Calculations with HSEsol in VASP were used to find the biaxial strain in the (11-20) plane at which ScGaN2 (P3m1) has a band gap of 3.407 eV, within 0.030 eV. Structural relaxation had been carried out beforehand with PBEsol. The settings at which runs are possible are limited to 0, +1.5, +3 and +4.5 %.

A first run was made at +3 % and gave 3.064 eV.

Too low a value was obtained, and one run does not show which way to go. A second run at +4.5 % gave 2.838 eV.

Since the value moved away from the target, a run on the other side at 0 % followed and gave 3.411 eV.

The tolerance is met by this value, so the search was concluded.

Exactly 3.407 eV would be obtained at about +0.03 %, as estimated by interpolation between the runs.